The density of HfTi2W3N6 (P3m1) was calculated with Quantum ESPRESSO 7.5 at the PBEsol level for several values of the biaxial strain in the (0001) plane, until a value of 12.916 g/cm³ was reached within 0.040 g/cm³. Runs can be performed only at the settings -2, -1, 0, +1 and +2 %, and no intermediate values are accessible.

A value of 12.550 g/cm³ resulted from the initial run at 0 %. The value obtained so far was too low. Since stretching a crystal usually lowers its density, the search moved to -1 %, which gave 12.736 g/cm³. A linear estimate from the previous two runs suggests -2.0 %. Accordingly, -2 % was chosen as the nearest available setting, yielding 12.930 g/cm³. The target of 12.916 g/cm³ is thus met within the tolerance, and the search was concluded after three runs.